The biaxial strain in the (001) plane is to be found at which CaCl2 (fluorite) has a minimum direct gap of 7.721 eV, within 0.008 eV. Calculations are done with G0W0@PBE in ABINIT. Structures were relaxed beforehand with PBEsol, not with the method used here. No settings other than 0, +1, +2 and +3 % are available for runs.

The search begins at 0 %, which gives 7.773 eV. The result from the first run, made at one end of the settings, is too high. The search is thus confined to one side, and +2 % follows. The value obtained is 7.696 eV. A straight line through the two latest results meets the target at about +1.4 %. The setting +1 % is taken as nearest and gives 7.738 eV. No available setting satisfies the tolerance. +1 % and +2 % are neighbours whose results enclose 7.721 eV, but neither is close enough. +1 % is the closest, with 7.738 eV. Linear interpolation between them gives about +1.4 %.